Which of the crystals that contain aluminium has the wanted maximum zone-centre phonon frequency without LO shift

Question: which of 11 crystals that contain aluminium has a maximum zone-centre phonon frequency without LO shift of 934 cm⁻¹, within 30 cm⁻¹? We calculate the maximum zone-centre phonon frequency without LO shift with r2SCAN in the unnamed code, one candidate at a time. From earlier calculations, the volume per atom of each candidate is already known:

| candidate | structure | volume per atom (Å³) |
|---|---|---|
| Al2In4Sb5P | P3m1 | 31.598 |
| AlAgS2 | P3m1 | 18.348 |
| Al7Sb2As2P3 | R3m | 23.578 |
| Li2ScAlO4 | P-3m1 | 11.113 |
| AlNiBN | P4/nmm | 9.250 |
| AlInBiAs | Pm | 30.059 |
| InAlSb2 | R3m | 32.214 |
| AlGaIn2P4 | R3m | 23.004 |
| TaAlCoRu | P4mm | 13.781 |
| ZrAl2W3C2 | P3m1 | 14.018 |
| GaAlSb2 | P3m1 | 29.146 |

Among crystals that contain aluminium, a larger volume per atom has mostly gone with a lower maximum zone-centre phonon frequency without LO shift in earlier results, so the search uses that.

We start with AlNiBN, which gives 1410 cm⁻¹. Above target. Next is Al7Sb2As2P3, with a larger volume per atom of 23.578 Å³. Result: 459 cm⁻¹. On a straight line through the last two points, the target needs a volume per atom of roughly 16.422 Å³. Nearest among those left: AlAgS2, at 18.348 Å³. It gives 445 cm⁻¹. That is further off, although the volume per atom of AlAgS2 pointed the other way. So the volume per atom is only a guide. The search continues. Since that is too low, we pick a crystal with a smaller volume per atom, namely Li2ScAlO4 at 11.113 Å³. It gives 954 cm⁻¹. That matches the target of 934 cm⁻¹, so this crystal is the one, found after four runs.